For Ta6NbC7 (R-3m), the aim was to find the pressure at which the mean nearest-neighbour distance came to 2.2075 Å, to within 0.0009 Å. This was done by calculations with PBEsol, using VASP. Calculations could be performed at 0, 3, 6 and 9 GPa, and at these settings alone.

The search began at 3 GPa, where the value came out at 2.2132 Å. The value obtained so far was too high. Since pressure usually brings the atoms closer together, the next run used 9 GPa, which gave 2.2014 Å. By a linear estimate through the last two points, the target lay at about 5.9 GPa. At 6 GPa, the nearest setting that could be used, the result was 2.2072 Å. It fell within the tolerance, so the search stopped at this point.